### A crystal with the wanted formation energy among crystals that contain tungsten

Goal: among 14 crystals that contain tungsten, find one with a formation energy of -1.8536 eV/atom (tolerance 0.0900 eV/atom). Each candidate is calculated separately in GPAW 26.7.0 at the PBEsol level.

For each candidate the table gives the mean atomic mass, which is known beforehand.

| candidate | mean atomic mass (u) |
|---|---|
| WSiO5 (I4mm) | 42 |
| WMo (Cmme) | 140 |
| W3SeO12 (P4) | 51 |
| WSeO6 (Pmm2) | 45 |
| W4MoAs4C (P3m1) | 114 |
| TiAl2W3C2 (P3m1) | 85 |
| BaSr2TiWO8 (R3m) | 52 |
| Sc2WN2O2 (P-6m2) | 48 |
| YTaW3Mo (R3m) | 153 |
| TiAl3Co3W (P-4m2) | 61 |
| ReW3O12 (Amm2) | 58 |
| Ta3Al5W2 (P4/mmm) | 105 |
| CoWSi4 (P4/mmm) | 59 |
| Zr7WN8 (P-3m1) | 58 |

Earlier results for crystals that contain tungsten show that those with a higher mean atomic mass mostly have a higher formation energy. This guides the choice.

1. Beginning with YTaW3Mo gives 0.1014 eV/atom.
2. Since the value is too high, a crystal with a lower mean atomic mass is chosen next. This is TiAl2W3C2, with 85 u, and it gives -0.2770 eV/atom.
3. The result is above target. Next comes WSiO5, whose mean atomic mass is lower at 42 u, and it gives -2.2017 eV/atom.
4. By a straight-line estimate the target lies at a mean atomic mass of about 50 u. Next is W3SeO12 (51 u), the closest left: -1.6578 eV/atom.
5. On a linear estimate, the required mean atomic mass is about 48 u. The nearest remaining crystal, Sc2WN2O2 with 48 u, gives -1.8240 eV/atom.

This crystal fits the target, and the search ends after five runs.